### Adjusting pressure to reach a target volume per atom in InAgS2 (R-3m)

The aim is to find the pressure at which the volume per atom of InAgS2 (R-3m) reaches 18.3 Å³, within 0.1 Å³, using PET-MAD-S 1.6 calculations in UPET. For now, the runs are limited to the settings 0, 4, 8 and 16 GPa.

The first run, at 0 GPa, gives 19.9 Å³.

Our value at this stage is too high, and pressure lowers the volume per atom. The next setting is therefore 4 GPa, with a result of 19.0 Å³.

A straight line through the last two runs reaches the target at about 7.1 GPa. The nearest available setting is 8 GPa, which gives 18.3 Å³.

With this result inside the tolerance, no further runs are needed.